For CdCN2 (R-3m), which pressure gives a lattice parameter a of 3.419 Å? A result within 0.010 Å counts. We find out with PBEsol in Quantum ESPRESSO. Pick from 0, 5, 10 and 20 GPa. Those are the only settings we can run.

At 10 GPa, the first run gives 3.380 Å. The last value was too low. Since pressure usually shortens the lattice parameters, the right move is toward 5 GPa. The result there is 3.450 Å. The settings 5 GPa and 10 GPa are neighbours, and the target of 3.419 Å lies between their results. Neither result is within the tolerance, though. The closest is 5 GPa, with 3.450 Å. A straight line between the two results reaches the target at about 7.2 GPa.